Biaxial strain in the (0001) plane as a control parameter for the strain normal to the plane of NiSe (NiAs type)

For NiSe (NiAs type), the biaxial strain in the (0001) plane is varied until the strain normal to the plane comes within 0.2 % of 1.2 %, with each setting calculated in VASP at the PBEsol level. Runs are restricted to the settings -2, -1, +1 and +2 %.

A first calculation at +1 % yields −1.0 %. The value obtained so far is too low. Since a crystal that is stretched in a plane usually gets thinner across it, the next run is made with −1 %, which gives 1.1 %. This result is accepted as within the tolerance, and the search is concluded.